## Finding the biaxial strain in the (001) plane that gives NaBr (rock salt) the band gap we want

At which biaxial strain in the (001) plane does NaBr (rock salt) reach a band gap of 3.974 eV, within 0.007 eV? I worked this out with PBE calculations in VASP 6.6.1. Only -1.2, 0, +1.2 and +2.4 % are available as settings for these runs.

At 0 %, the first result was 4.082 eV. Since the value was too high and a single run gives no direction, I tried +2.4 % next and got 3.973 eV. Since that falls inside the tolerance, no further runs were needed. In total it took two runs.